Number of layers required for a target electron affinity in GeSe (Pnma)

For GeSe (Pnma), the number of layers giving an electron affinity of 3.3 eV, within 0.1 eV, was sought. The runs used r2SCAN+rVV10 in VASP 6.6.1. All crystals were taken in structures that had already been relaxed with rev-vdW-DF2. Runs were available for 1, 2, 3 and 4 layers, and only for these.

The search began at 2 layers, which gave 3.5 eV. Too high so far. The direction could not be told from one run, so a run at 3 layers was added, which gave 3.6 eV. Going the other way, the next run at 1 layer gave 3.3 eV. The result lay within the tolerance of the target, so no further runs were made.